# Choice of pressure for a target density in VNi3 (I4/mmm)

We look for the pressure at which VNi3 (I4/mmm) has a density of 8.542 g/cm³, within 0.010 g/cm³. The runs use MACE-MPA-0 in MACE. The set of settings for which results can be obtained is limited to 0, 1.5, 3, 4.5 and 6 GPa.

First run: 0 GPa, result 8.316 g/cm³. The last result is too low, and pressure raises the density. Accordingly, 3 GPa is tried next. It yields 8.428 g/cm³. The linear estimate from the last two runs is about 6.1 GPa. The next run is at the nearest setting, 6 GPa, and gives 8.535 g/cm³. The result lies within the tolerance, and the search stops here, after three runs.